### A search among crystals of space group P-3m1 that contain palladium for a given Young's modulus

We want to find, among 9 crystals of space group P-3m1 that contain palladium, one whose Young's modulus is 69.86 GPa to within 2.00 GPa. Each candidate is calculated in turn with PET-OMAD-S in UPET. Below is the formation energy of every candidate as obtained in earlier calculations.

| candidate | formation energy (eV/atom) |
|---|---|
| PdPtTe2 | −0.275 |
| Ga2PdSi2 | −0.009 |
| Pd3Si2 | −0.544 |
| Cd3Pd2 | −0.295 |
| In3Pd2 | −0.498 |
| Cu5PdSn6 | −0.146 |
| Tl2PdSi2 | 0.148 |
| InAuPd2 | −0.221 |
| In2PdSi2 | 0.018 |

The choice is guided by a pattern seen in earlier results for crystals of space group P-3m1 that contain palladium: a higher formation energy mostly comes with a lower Young's modulus. A first calculation for In2PdSi2 gives a Young's modulus of 41.67 GPa. Because the result is too low, we choose PdPtTe2 next, whose formation energy of −0.275 eV/atom is lower. Its value is 65.49 GPa. The linear estimate from the last two results is a formation energy of about −0.329 eV/atom, so we take Cd3Pd2, whose formation energy of −0.295 eV/atom is nearest among those left. It gives 68.92 GPa. That meets the target: Cd3Pd2 gives 68.92 GPa, after three runs in total.